Among 9 crystals of space group R-3c, we look for one that reaches a minimum direct gap of 3.401 eV, within 0.200 eV, calculating each candidate with RPBE in GPAW 26.7.0. The crystal structures come from an earlier relaxation with PBEsol.

Each candidate comes with a known mean atomic mass, as listed below:

| candidate | mean atomic mass (u) |
|---|---|
| LiBiO3 | 52.8 |
| Ga2O3 | 37.5 |
| Y2O3 | 45.2 |
| In2O3 | 55.5 |
| MgCO3 | 16.9 |
| ZrPb4O6 | 92.4 |
| Ba4ZrO6 | 67.0 |
| Al2O3 | 20.4 |
| Sc2O3 | 27.6 |

The choice follows a trend from earlier results for crystals of space group R-3c: those with a higher mean atomic mass mostly have a smaller minimum direct gap.

We begin with MgCO3 and obtain 5.766 eV. A higher mean atomic mass should bring the value down, so we try Y2O3 (45.2 u) and find 4.899 eV. The result lies above the target. We therefore turn to Ba4ZrO6, whose mean atomic mass of 67.0 u is higher, and obtain 3.368 eV. That matches the target of 3.401 eV, and the search stops after three runs.